## Search over thickness of a hydrogen-capped film with (110) faces for a prescribed electron affinity of Si2Sn (Imma)

Target: electron affinity of Si2Sn (Imma) equal to 3.0 eV, tolerance 0.1 eV. Variable: thickness of a hydrogen-capped film with (110) faces. Method: rev-vdW-DF2. Program: CP2K 2026.2. Structures used in these calculations had been relaxed with PBE. Runs are available only at the following settings: 3.9, 5.8, 7.7 and 9.7 Å.

First run: setting 7.7 Å, result 3.3 eV. Result too high. To establish the direction, the next run is at 9.7 Å: 3.5 eV.

The last step went in the wrong direction. The next run is at 3.9 Å, on the other side, and gives 2.7 eV. A setting between 3.9 Å and 7.7 Å is required, so the next run is at 5.8 Å. The value obtained is 3.0 eV. This is within the tolerance, and the search ends.